The aim was to find the biaxial strain in the (001) plane at which SiGe2SnO8 (C2/m) attained a volume per atom of 10.055 Å³ within 0.030 Å³. Calculations were performed with MACE-MPA-0 in MACE 0.3.16. Only the settings -3, -1.5, 0, +1.5 and +3 % were available for the calculations.

The first run, at 0 %, gave 9.917 Å³. The next step followed from the fact that stretching a crystal usually gives it more volume. Given that the value so far was too low, +3 % was evaluated and produced 10.207 Å³.

Drawing a straight line through the last two points gave an estimate of about +1.4 %. The nearest available setting was +1.5 %, which gave 10.062 Å³. The result was accordingly accepted as matching the target of 10.055 Å³, and the search was stopped.